Finding the shear strain between [001] and [110] that gives AlRu (CsCl type) a chosen mean nearest-neighbour distance

Runs with HISS in the unnamed plane-wave code are used to find the shear strain between [001] and [110] that brings the mean nearest-neighbour distance of AlRu (CsCl type) to 2.55 Å, within 0.01 Å. The choice is limited to 0, +1.5, +3 and +4.5 %, since runs are possible only there.

The first run, at 0 %, gives 2.57 Å. At the first setting, which lies at one end of those available, the value is too high. It follows that the next candidate is +1.5 %. This run gives 2.55 Å. The result is within the tolerance, and no further run is needed.